**Screening crystals of space group P31c by formation energy**

This part records a search among 9 crystals of space group P31c for a formation energy of -0.144 eV/atom, within 0.020 eV/atom. Each candidate was calculated on its own with PBEsol in the unnamed plane-wave code. For reference, this table shows the volume per atom of each candidate from earlier calculations.

```
candidate  volume per atom (Å³)
Ge3Sb4                   30.293
Sn3N4                    16.897
Si3P4                    19.883
Si3N4                    10.522
Si3Sb4                   28.596
Ge3P4                    21.265
Si3As4                   22.676
Ge3As4                   24.319
Ge3N4                    12.469
```

Among crystals of space group P31c, the earlier calculations mostly pair a larger volume per atom with a higher formation energy. I applied this rule only to crystals of space group P31c when choosing the next candidate.

First I calculated Si3Sb4 and got 0.307 eV/atom. The value lies above the target, so I went on to Si3As4, whose volume per atom is smaller (22.676 Å³). It gave 0.106 eV/atom. A linear estimate from the last two results points to a volume per atom of about 15.313 Å³. Among those left, Sn3N4 with 16.897 Å³ comes closest, and its result was 0.227 eV/atom. With Sn3N4 the value moved away from the target, which the rule of thumb did not predict. The volume per atom is not the whole story, and I continued. Since the result was too high, the next candidate needed a smaller volume per atom. I chose Ge3N4, with 12.469 Å³, and got -0.158 eV/atom. That matches the target of -0.144 eV/atom within the tolerance, which makes this crystal the one sought. The search took four runs.